Tuning the biaxial strain in the (0001) plane to reach a chosen strain normal to the plane for WMo3Se3S5 (P3m1)

Using MACE-MPA-0+D3(BJ) in MACE, we searched for the biaxial strain in the (0001) plane at which the strain normal to the plane of WMo3Se3S5 (P3m1) equalled 0.35 % within 0.08 %. Calculations were limited to the settings -1.6, -0.8, +0.8 and +1.6 %.

We began at +1.6 % and obtained -0.80 %.

The result so far was too low. Since a crystal that is stretched in a plane usually gets thinner across it, the next run used +0.8 %, which gave -0.40 %.

According to a straight line through the two latest points, the target lay near -0.70 %. A run at -0.8 %, as close to this as possible, gave 0.40 %.

This fell within the tolerance, so the search was complete after three runs.

The table below lists every run described above, in the order in which it was carried out.

| strain (%) | normal strain (%) |
|---|---|
| 1.6 | -0.80 |
| 0.8 | -0.40 |
| -0.8 | 0.40 |